Which of 11 crystals that contain sulfur has a minimum direct gap of 2.49 eV, within 0.07 eV? We calculate the minimum direct gap with r2SCAN+rVV10 in VASP 6.6.1, one candidate at a time. Before these calculations, the crystal structures had been relaxed with a different method, PBE. For every candidate, the mean atomic mass is already known. The table lists it.

| candidate | structure | mean atomic mass (u) |
|---|---|---|
| Pb5TeS4 | C2/m | 129 |
| TiSO5 | Pnma | 23 |
| CsLiH4SO5 | Cm | 21 |
| SrLuCuS3 | Cmcm | 70 |
| Zr3HfS8 | P-42m | 59 |
| MgCd2SnS4 | Pmm2 | 62 |
| Mg3TeSeS | P3m1 | 52 |
| MgCd3S4 | Amm2 | 61 |
| AgGaS2 | I-42d | 60 |
| Pb5Se3S2 | R-3m | 134 |
| SrScCuS3 | Cmcm | 49 |

Earlier results for crystals that contain sulfur show that those with a higher mean atomic mass mostly have a smaller minimum direct gap. We can use this to guide our choice. To begin, we take SrLuCuS3, which gives 1.74 eV. We are below the target, so we go to SrScCuS3, whose mean atomic mass of 49 u is lower. This gives 1.34 eV. With SrScCuS3, the search moved away from the target despite the rule of thumb. The mean atomic mass does not decide everything, and we continue. Since the value falls short, we look for a lower mean atomic mass. CsLiH4SO5 has 21 u, and its result is 5.31 eV. Too high. The next candidate should have a higher mean atomic mass, so we take TiSO5, at 23 u, and get 2.53 eV. This lies within the tolerance, so the search ends with this crystal.